Screening films that contain copper by work function

I look for a work function of 5.294 eV, within 0.050 eV, among 17 films that contain copper. Each candidate is calculated separately with PBEsol in VASP. Each candidate's mean nearest-neighbour distance, taken from earlier calculations, is shown below.

\begin{tabular}{lrrr}
\hline
candidate & crystal structure & film & mean nearest-neighbour distance (Å) \\
\hline
CuIr2(101) & I4/mcm & 5.3 Å & 2.4447 \\
In4Cu(110) & Ccce & 11.0 Å & 2.6612 \\
Cu2As(100) & P4/nmm & 5.6 Å & 2.3909 \\
SrMgCuSb2(11-20) & P3m1 & 8.9 Å & 2.7513 \\
Ni2Cu3Ag3(111) & – & 8 Å, Ag at the surface & 2.4632 \\
NiCuSb2(11-20) & P-3m1 & 6.1 Å & 2.5339 \\
PrAl3Cu(100) & I4mm & 4.2 Å & 2.5586 \\
Ni2CuAg(001) & – & 8 Å, Ag at the surface & 2.4274 \\
Al3CuPt(11-20) & P3m1 & 6.3 Å & 2.4839 \\
MgCuS2(100) & C2/m & 13.3 Å & 2.3586 \\
NiCu(001) & C2/m & 15.4 Å & 2.4182 \\
SrCuPbO4(001) & – & 12 Å, Pb at the surface & 2.0716 \\
CuF2(010) & P2\_1/c & 9.3 Å & 1.9126 \\
CuAg2Sb(100) & Pmn2\_1 & 9.2 Å & 2.7026 \\
Al3Cu3Ru4(100) & C2/m & 14.5 Å & 2.5020 \\
CuTe(110) & rock salt & 7.6 Å & 2.6101 \\
Ni2Cu2Ru(001) & C2/m & 12.2 Å & 2.4620 \\
\hline
\end{tabular}

For films that contain copper, I know from earlier results that the work function is mostly smaller when the mean nearest-neighbour distance is larger. I pick candidates accordingly.

First candidate: Ni2Cu3Ag3(111). Result: 4.924 eV.

Below target. The next choice is MgCuS2(100), with a smaller mean nearest-neighbour distance of 2.3586 Å, giving 5.273 eV.

That is the crystal sought. I needed two runs to find it.